## Selection of crystals of three elements with a given density

Which of 10 crystals of three elements has a density of 2.508 g/cm³, within 0.200 g/cm³? The density is calculated with r2SCAN in GPAW 26.7.0, one candidate at a time. The known mean atomic mass of the candidates is as follows.

| candidate | structure | mean atomic mass (u) |
|---|---|---|
| GeSnTe2 | R3m | 111.6 |
| Ga5InN6 | P3m1 | 45.6 |
| Al2CuPt | P4mm | 78.1 |
| AlGa2Co3 | P4/mmm | 57.2 |
| RbZn4As3 | P4/mmm | 71.5 |
| LiBiO3 | R-3c | 52.8 |
| AlBP2 | P3m1 | 24.9 |
| Al4TeS3 | Pm-3m | 41.5 |
| TaVW2 | Pmmm | 149.9 |
| LaZn3Si2 | P6/mmm | 65.2 |

Since earlier results for crystals of three elements mostly pair a higher mean atomic mass with a higher density, the candidates are chosen accordingly.

1. A first calculation for Ga5InN6 gives 6.167 g/cm³.
2. This is too high, so a crystal with a lower mean atomic mass is next: AlBP2, with a mean atomic mass of 24.9 u. It gives 2.587 g/cm³.

This result lies within the tolerance, so this crystal is the one looked for.